Using PET-OMat-S in UPET, we search for the biaxial strain in the (0001) plane at which the density of RhRu5 (P-3m1) equals 12.38 g/cm³, give or take 0.04 g/cm³. Calculations are available only at -2.4, -1.2, 0, +1.2 and +2.4 %, so the answer has to be one of these settings.

We begin at 0 % and obtain 12.19 g/cm³. With the value too low, the relevant fact is that stretching a crystal usually lowers its density. Accordingly the next run uses -2.4 %, giving 12.63 g/cm³. Drawing a straight line through the last two results, we expect the target near -1.0 %. We therefore run at -1.2 %, the closest available setting, and obtain 12.40 g/cm³. This lies within the tolerance, so 12.38 g/cm³ counts as reached after three runs in total.